Among 9 crystals of space group P-3m1, we seek a mean nearest-neighbour distance of 2.1840 Å, allowing a deviation of 0.0300 Å. Calculations with HISS in the unnamed code proceed one candidate at a time. For every candidate the mean atomic mass is already known. The table gives it.

| candidate | mean atomic mass (u) |
|---|---|
| Ti3SbO2 | 49.6 |
| Y3Sb2S | 90.4 |
| Gd2O3 | 72.5 |
| La3Sb2S | 115.4 |
| Lu3Sb2S | 133.4 |
| Sc3Sb2S | 68.4 |
| Ti3NO2 | 31.6 |
| Ti3PO2 | 34.4 |
| Ti3AsO2 | 41.8 |

For crystals of space group P-3m1, previous results indicate that mean atomic mass and mean nearest-neighbour distance mostly rise together, so that a higher mean atomic mass points to a larger mean nearest-neighbour distance. This serves as a guide in the search.

A first calculation, for La3Sb2S, returns 3.1332 Å. Since the result exceeds the target, the next candidate has a lower mean atomic mass. We take Ti3NO2 (31.6 u) and find 2.0926 Å. Drawing a straight line through the two latest results, we expect the target at a mean atomic mass of roughly 39.0 u. Ti3AsO2, with 41.8 u, lies nearest among the rest. It yields 2.1974 Å. This is the crystal the search looks for, and the search ends after three runs.